We screen 14 crystals of two elements for an effective hole mass of 0.76 mₑ, within 0.04 mₑ, calculating one candidate after another with HSE06+D3 in VASP. From earlier calculations, the candidates have the following band gaps.

```
candidate         band gap (eV)
HfS3 (P2_1/m)              1.93
Te2C (Pnma)                1.59
BaO (rock salt)            3.28
InS (R-3m)                 1.73
HgF (I4/mmm)               2.51
MoSe2 (R3m)                1.47
HgS (P3_221)               2.58
CS2 (Pbcn)                 4.07
TiS3 (P2_1/m)              1.05
Bi2Te3 (R3m)               0.71
HgO (Pnma)                 2.59
SiS2 (CdI2 type)           2.26
GeI3 (R-3)                 2.89
GaSe (R3m)                 1.89
```

Earlier results for crystals of two elements show that those with a larger band gap mostly have a larger effective hole mass, which guides the choice. The first candidate is HgO, with an effective hole mass of 1.24 mₑ. This is too high, so a crystal with a smaller band gap is next: HfS3, at 1.93 eV. It gives 0.76 mₑ. This is within tolerance of the target, 0.76 mₑ, so this crystal is the one sought. The search took two runs.